Let's search 9 crystals that contain lithium for one whose elastic constant C33 comes to 78.93 GPa, within 5.00 GPa, calculating one candidate at a time with PBE in VASP.

Earlier calculations have the mean nearest-neighbour distance for all the candidates, listed below.

| candidate | structure | mean nearest-neighbour distance (Å) |
|---|---|---|
| LiAlTe2 | R-3m | 2.870 |
| Li2HgI4 | P-42m | 2.801 |
| LiTaO3 | R3c | 1.956 |
| Li2CuS2 | P-4m2 | 2.371 |
| Li2LuInO4 | I-4m2 | 2.192 |
| Li2NbPO6 | R3 | 1.820 |
| Li2CdSiTe4 | I-4 | 2.647 |
| LiBiO3 | R-3c | 1.969 |
| Li2ClF | P4/mmm | 2.320 |

Because earlier results for crystals that contain lithium show a larger mean nearest-neighbour distance mostly paired with a lower elastic constant C33, the mean nearest-neighbour distance guides which candidate to try. The first candidate is LiTaO3, and it gives 259.29 GPa. The result exceeds the target, and the search turns to a larger mean nearest-neighbour distance. The choice is LiAlTe2, at 2.870 Å, which yields 55.59 GPa. Drawing a straight line through these two points, the target falls near a mean nearest-neighbour distance of 2.765 Å. Closest among the remaining crystals is Li2HgI4 (2.801 Å), which gives 14.71 GPa. Here the rule of thumb fails, since Li2HgI4 ends up further from the target, so something besides the mean nearest-neighbour distance plays a part. As the result falls short of the target, the next candidate has a smaller mean nearest-neighbour distance. This is Li2ClF, at 2.320 Å, which gives 79.74 GPa. Here we have it: this crystal is the one we wanted.